For BNO2 (single layer), the task is to find the strain along the line at right angles to a shortest lattice vector under uniaxial stress at which the minimum direct gap comes to 0.281 eV, give or take 0.005 eV. The runs were done with PBEsol in VASP 6.6.1. One thing to be aware of is that the setting cannot be varied freely. Runs are possible at -1, -0.5, 0, +0.5 and +1 % and at no other values.

At 0 %, the starting point, the result is 0.249 eV. The value is too low, but a single run cannot show which way the setting should change. A second run at -0.5 % gives 0.224 eV. A linear estimate from the last two runs suggests +0.64 %. I ran the nearest available setting, +0.5 %, and got 0.272 eV. The direction was right and the step too small, so the next run goes further, to +1 %, with the result 0.296 eV. The search ends without a match. The target of 0.281 eV falls between the results for the neighbouring settings +0.5 % and +1 %, and both miss it by more than the tolerance. +0.5 % comes closest, with 0.272 eV. Interpolating linearly, the target would be reached at roughly +0.69 %.